The aim here is to find the thickness of a film with (11-20) faces that gives GaAlP2 (P3m1) an ionisation energy of 5.71 eV, within 0.01 eV. All runs use PBEsol, in Quantum ESPRESSO. The available runs are limited to 5.8, 7.7, 9.6 and 11.5 Å.

A first run is made at 9.6 Å. The result is 5.63 eV.

This lies below the target. To find the direction, a second run is made at 11.5 Å. The result is 5.58 eV.

The value moved away from the target. So the next run is at 5.8 Å, on the other side. It gives 5.74 eV.

The target lies between the results at 5.8 Å and 9.6 Å. So the next run is at 7.7 Å, between the two. It gives 5.71 eV.

This is within the tolerance. The search ends here.